Sought is the thickness of a film with (10-10) faces at which InSb (wurtzite) has a minimum direct gap of 0.594 eV, within 0.050 eV. Calculations with PBEsol in GPAW 26.7.0 are used. Calculations can be carried out only at 4, 8, 11.9 and 15.9 Å.

A first run is made at 15.9 Å, giving 0.384 eV. The opening run at the outermost setting gave too low a value. The search was accordingly continued on the only side left, with 11.9 Å, for which 0.565 eV was obtained. This result lies within the tolerance of the target value, so no further runs were made.